# Finding the strain along [001] under uniaxial stress at which MnCoNi3Pd3 (P4mm) reaches a target transverse strain

For MnCoNi3Pd3 (P4mm), which strain along [001] under uniaxial stress brings the transverse strain to 0.8 %, within 0.1 %? We calculate it with PET-OMat-S, using UPET. The available runs are at -2, -1, +1 and +2 % only.

The first calculation is at +2 %, and it gives -0.7 %.

The current value is too low, and a crystal that is stretched in one direction usually shrinks across it. So the next run uses -1 %. The result is 0.4 %.

Drawing a line through the last two points puts the target near -2.1 %. We take -2 %, the closest option, and get 0.8 %.

That is within the tolerance, so the search stops here.